## Screening crystals of space group R3m for a specified transverse speed of sound

Which of 14 crystals of space group R3m has a transverse speed of sound of 2.162 km/s, within 0.100 km/s? We calculate the transverse speed of sound with PET-OMat-S in UPET, one candidate at a time. For each candidate, the volume per atom is already known from previous calculations. The table collects these values.

```
candidate,volume per atom (Å³)
Na3SbSe3S,26.461
Ga5Sb4As,28.776
Al2Ga3As4P,23.115
B12AsP,9.037
Li2VCo3O8,9.479
Cu4SeC4S3N4,18.142
Na3LiBr3Cl,31.866
Nb3V3Ru2,15.297
ZnAlAsS,21.952
NbCu3Se3S,22.545
ZnTe,29.562
In5Sb2As2P,31.713
GaIn2As2P5,23.952
Mg2Hg2TeSe3,30.553
```

The choice of the next candidate follows a trend seen in earlier results for crystals of space group R3m: a larger volume per atom mostly comes with a lower transverse speed of sound. We begin with Na3SbSe3S, which gives 1.390 km/s. Since the result falls short of the target, the next candidate has a smaller volume per atom. We take NbCu3Se3S (22.545 Å³) and find 2.121 km/s. The result meets the target of 2.162 km/s, so this crystal is the one sought.